Screening crystals that contain tin for a specified band gap

To find a crystal with a band gap of 2.067 eV, within 0.100 eV, among 12 crystals that contain tin, the candidates are calculated successively with PBEsol in CP2K 2026.2.

The candidates, together with their mean nearest-neighbour distances from earlier calculations, are listed below.

\begin{tabular}{lr}
\hline
candidate & mean nearest-neighbour distance (Å) \\
\hline
Ti2SnPb3O9 (P4/mmm) & 2.14 \\
Ta2Sn2O7 (Fd-3m) & 2.07 \\
Ge3SnTe4 (Cmmm) & 3.00 \\
SrCaTiSnO6 (I-4) & 2.08 \\
Si3GeSn2N8 (Pm) & 1.80 \\
Ag2SnF6 (P-31m) & 2.12 \\
CuAu3Sn4 (Pmma) & 2.77 \\
HfSn5C6 (P31m) & 2.19 \\
ZrSiGe4Sn2 (Pm) & 2.56 \\
TiSn3Te4S4 (C2/m) & 2.65 \\
Li2SnF6 (P-31m) & 2.02 \\
Ba3Ti2SnO9 (P4/mmm) & 2.17 \\
\hline
\end{tabular}

In earlier results for crystals that contain tin, the mean nearest-neighbour distance and the band gap mostly move in opposite directions, those with a larger mean nearest-neighbour distance having a smaller band gap. This serves as a guide to the choice. The first calculation, for ZrSiGe4Sn2, gives a band gap of 0.000 eV. Since the value falls short of the target, the next candidate should have a smaller mean nearest-neighbour distance. The choice falls on Li2SnF6 (2.02 Å), which gives 4.709 eV. The last two results, joined by a straight line, point to a mean nearest-neighbour distance of about 2.32 Å. This is best matched among the remaining candidates by HfSn5C6 (2.19 Å), for which the value is 2.098 eV. This crystal thus satisfies the criterion, and the search ends here.